Which of 14 crystals of two elements has a Debye temperature of 527.14 K, to within 20.00 K, is determined by calculating one candidate after another with LDA in Quantum ESPRESSO. The following table lists the volume per atom of the candidates as determined in earlier calculations.

```
candidate    structure  volume per atom (Å³)
AgMo3       Cu3Au type                  15.1
SiGe       zinc blende                  20.8
ZnO          rock salt                   9.4
NiGe2         fluorite                  14.8
MgS          rock salt                  16.9
MgSe         rock salt                  19.6
BSb        zinc blende                  17.5
SiO2            rutile                   7.6
TiN          rock salt                   9.1
Al2Ru             Fddd                  13.4
VH2           fluorite                   5.9
TaP             I4_1md                  15.2
ScPt2      cubic Laves                  16.7
ScPt3       Cu3Au type                  15.0
```

The choice of the next candidate was guided by earlier results for crystals of two elements, according to which the Debye temperature mostly falls as the volume per atom rises. For NiGe2, the first candidate, the Debye temperature is calculated to be 298.22 K. With the result below the target, ZnO is selected next for its smaller volume per atom of 9.4 Å³. This yields 515.16 K. This is within the tolerance of the target, 527.14 K, and this crystal is therefore identified as the one sought. The search ended after two runs.